## Biaxial strain in the (010) plane and the density of ZrHf2Al (Pmm2)

For ZrHf2Al (Pmm2), the question is which biaxial strain in the (010) plane gives a density of 9.55 g/cm³ within 0.02 g/cm³. Each run is a PBEsol calculation in Quantum ESPRESSO 7.5. The answer is limited to the computed settings, which are -1.6, -0.8, 0, +0.8 and +1.6 %.

First run: 0 %, giving 9.71 g/cm³. The value so far is too high. Since stretching a crystal usually lowers its density, the next run uses +0.8 %, which gives 9.62 g/cm³. By linear estimate from the last two runs, the target lies near +1.42 %. The run at +1.6 %, the closest setting available, gives 9.54 g/cm³. The result meets the target of 9.55 g/cm³ within the tolerance. The search is complete.